The density of SiGe3 (P3m1) depends on the biaxial strain in the (0001) plane. Target: 4.631 g/cm³, tolerance 0.010 g/cm³. Each run is a PBEsol calculation in GPAW 26.7.0. Runs are possible at -2.25, -1.5, -0.75 and 0 % only.

We begin at 0 % and get 4.610 g/cm³. It is known that stretching a crystal usually lowers its density. The value is too low, so -1.5 % is the next setting. It gives 4.725 g/cm³. Bracket: -1.5 % to 0 %. Next setting inside the bracket: -0.75 %. Result: 4.667 g/cm³. No setting meets the tolerance. The target 4.631 g/cm³ lies between the results for -0.75 % and 0 %, two neighbouring settings. Neither is close enough. The nearest is 0 %, with 4.610 g/cm³. A straight line between the two results reaches the target at about -0.28 %.